The question addressed here is which pressure brings the lattice parameter b of Al3Ga5As8 (Cm) to 3.937 Å, to within 0.006 Å, and it is answered by a series of LDA calculations with CP2K. Only the settings 0, 2, 4 and 8 GPa are admissible in the runs, which means that the search proceeds over these values alone.

At 8 GPa, the starting point of the search, the result is 3.852 Å.

As the current result is too low and pressure usually shortens the lattice parameters, the search continues on the side this indicates, with 2 GPa. That run gives 3.935 Å.

Since this falls inside the tolerance, the search ends, after two runs in total.